Which of 11 crystals of two elements has a minimum direct gap of 3.73 eV, within 0.10 eV? Candidates are calculated one by one with r2SCAN in VASP 6.6.1. Structures come from an earlier relaxation with PBEsol. Already at hand is the mean atomic mass of every candidate:

```
candidate        mean atomic mass (u)
Sc2O3 (Ia-3)                     27.6
Nb2O5 (Pmmn)                     38.0
Ta2O5 (C2/c)                     63.1
SnTe2 (I-42d)                   124.6
BaH2 (Pnma)                      46.4
AlN (rock salt)                  20.5
ZnS (wurtzite)                   48.7
SnO2 (P2_1)                      50.2
SiO2 (C222_1)                    20.0
TeO2 (P4_12_12)                  53.2
TiO2 (I4_1/amd)                  26.6
```

Among crystals of two elements, those with a higher mean atomic mass mostly have a smaller minimum direct gap, according to earlier results. The choice follows that. First up: SiO2. Result: 6.25 eV. The last result is above the target, so the search moves to a higher mean atomic mass. Ta2O5, with 63.1 u, gives 3.79 eV. That matches 3.73 eV within the tolerance, so this is the crystal.